We looked for the biaxial strain in the (001) plane at which the volume per atom of Ga2CdSe4 (I-4) comes to 25.03 Å³, give or take 0.04 Å³. All runs were done with PBEsol in VASP 6.6.1. Keep in mind that results exist only at -3, -2, -1 and 0 %.

We start at 0 %, which gives 25.27 Å³. So far the result is too high. We know that stretching a crystal usually gives it more volume, so the search moves to -2 %. That run gives 24.81 Å³. Going by a straight line through the last two runs, the target should be at about -1.0 %. Running at the nearest setting, -1 %, gives 25.05 Å³. That is within the tolerance, so the search stops here.

Below is every run from this entry, sorted by when it was made.

```
strain (%)  volume per atom (Å³)
0                          25.27
-2                         24.81
-1                         25.05
```